This section determines the pressure at which Sb (bcc) has a density of 7.98 g/cm³, to within 0.02 g/cm³, using r2SCAN calculations in GPAW. I could run the calculations only at the following settings: 0, 1, 2 and 4 GPa.

A first run at 0 GPa resulted in 7.55 g/cm³.

It is known that pressure raises the density. Because the current value was too low, this pointed to 1 GPa as the next setting, and the run there gave 7.67 g/cm³.

According to a linear estimate, the target lies at about 3.6 GPa. The run at 4 GPa, as close to this as the settings allow, gave 7.97 g/cm³.

This falls within the tolerance, and the search was complete.